We search 10 films with (11-20) faces for an electron affinity of 1.71 eV, allowing a tolerance of 0.10 eV. Each candidate is treated individually with VASP 6.6.1 at the HSE06 level. Structural relaxation preceded the present calculations and was carried out with PBEsol. For each candidate, the band gap has been determined in earlier calculations. These values are collected below.

<table>
<tr><th>candidate</th><th>crystal structure</th><th>film</th><th>band gap (eV)</th></tr>
<tr><td>MgGeN2(11-20)</td><td>P3m1</td><td>4.8 Å</td><td>1.99</td></tr>
<tr><td>In2SbAs(11-20)</td><td>P3m1</td><td>8.9 Å</td><td>1.57</td></tr>
<tr><td>GaAlAs2(11-20)</td><td>P3m1</td><td>4.0 Å</td><td>2.63</td></tr>
<tr><td>Ga2InCuO4(11-20)</td><td>P-6m2</td><td>4.5 Å</td><td>0.95</td></tr>
<tr><td>SrCaAl4Si4(11-20)</td><td>–</td><td>8 Å, Sr at the surface</td><td>0.70</td></tr>
<tr><td>ScGaN2(11-20)</td><td>R3m</td><td>9.9 Å</td><td>2.73</td></tr>
<tr><td>Li2BrCl(11-20)</td><td>P3m1</td><td>16.0 Å</td><td>6.48</td></tr>
<tr><td>AlGaPN(11-20)</td><td>P3m1</td><td>5.2 Å</td><td>2.16</td></tr>
<tr><td>Mg3Hg2SeS4(11-20)</td><td>R3m</td><td>6.2 Å</td><td>2.62</td></tr>
<tr><td>GaInSb2(11-20)</td><td>P3m1</td><td>11.1 Å</td><td>1.33</td></tr>
</table>

Earlier results for films with (11-20) faces show that those with a larger band gap mostly have a smaller electron affinity. This tendency guides the choice of candidates.

1. The first candidate is GaInSb2(11-20), with a calculated electron affinity of 3.66 eV.
2. The result being too high, the search proceeds to ScGaN2(11-20), whose band gap of 2.73 eV is larger. It returns 2.15 eV.
3. This result is too high, so a crystal with a larger band gap is chosen next: Li2BrCl(11-20), with a band gap of 6.48 eV. It gives 1.57 eV.

The search ends without a crystal meeting the target of 1.71 eV. Given the computed values and the selection rule, a suitable crystal should have a band gap in the range 2.73 eV to 6.48 eV, yet no untried candidate lies in that range. The nearest value, 1.57 eV, was obtained for Li2BrCl(11-20).